Finding the strain along [0001] under uniaxial stress at which Mg5ZnTe6 (P-31m) reaches a wanted volume per atom

Problem: at which strain along [0001] under uniaxial stress does the volume per atom of Mg5ZnTe6 (P-31m) reach 25.85 Å³, within 0.03 Å³? I answer this with HSE06 calculations in the unnamed plane-wave code. Runs are only possible at -2, -1, 0, +1 and +2 %.

The first run, at 0 %, gives 25.73 Å³.

So far the value is too low. From physics, stretching a crystal usually gives it more volume. I therefore continue with +1 %, and the result is 25.86 Å³. That is close enough to the target of 25.85 Å³, and I stop.